## MgAl3B8 (Pmmm): biaxial strain in the (001) plane required for a target density

At what biaxial strain in the (001) plane does the density of MgAl3B8 (Pmmm) come to 2.89 g/cm³, within 0.01 g/cm³? This is settled by calculations with r2SCAN in the unnamed code. Runs could be performed at 0, +1.2, +2.4 and +3.6 % and at no other settings.

The initial run at 0 % yields 3.09 g/cm³.

The result is too high, and because stretching a crystal usually lowers its density, the search moves to +1.2 %, where the value is 3.02 g/cm³.

By a linear estimate from the last two runs, the target lies at about +3.4 %. The nearest setting, +3.6 %, yields 2.89 g/cm³.

The search thus ends after three runs, the target of 2.89 g/cm³ being met within the tolerance.